Finding the strain along [0001] under uniaxial stress that gives Sc (hcp) a chosen basal-plane Drude plasma energy

The task here is to find the strain along [0001] under uniaxial stress that brings the basal-plane Drude plasma energy of Sc (hcp) to 3.188 eV, with a tolerance of 0.010 eV. The answer comes from calculations with r2SCAN using the unnamed plane-wave code. Calculations are available only at the following settings: -4.5, -3, -1.5 and 0 %.

A first run at 0 % yields 3.087 eV.
Since the first run already sat at one end of the range of settings and its value was too low, the remaining candidates all lie on one side of it. Of these, -3 % comes next, and it gives 3.283 eV.
Taking the last two runs and joining them with a straight line, we expect the target at roughly -1.5 %. The closest available setting, -1.5 %, gives 3.189 eV.
The result lies within the tolerance, so no further runs are needed.